### Screening crystals of four elements for a chosen formation energy

Which of these 11 crystals of four elements has a formation energy of -0.392 eV/atom, within 0.050 eV/atom? To answer that, the candidates were calculated one at a time with MACE-MPA-0 in MACE. We already have the volume per atom of each candidate from previous calculations. They are:

```
candidate    structure  volume per atom (Å³)
TiTeH2O6           R-3                   8.9
Ti2AlGa3O9       P-3m1                  12.4
NiPd2IrGe2      P4/nmm                  15.1
GaCd2AgO4         Aem2                  15.6
PrMn2Ge2C       P4/mmm                  15.0
Ti4CdP4S        I4/mmm                  19.3
AlB3P2N2            Cm                  10.4
Sr2Mg3InAg2       I4mm                  26.5
AlGaSbP             Pm                  24.8
AlGa4In3P8          Pm                  23.0
Si3GeSnC3         Pmm2                  14.2
```

Earlier results for crystals of four elements show that those with a larger volume per atom mostly have a higher formation energy. That gives a sensible way to choose which candidate to try.

1. The first candidate is Ti4CdP4S, and its formation energy comes out at -0.656 eV/atom.
2. Too low, so the next choice is a crystal whose volume per atom is larger. That is AlGa4In3P8, at 23.0 Å³, and it comes out at -0.360 eV/atom.

This is close enough to the target of -0.392 eV/atom, so the search ends here, after two runs.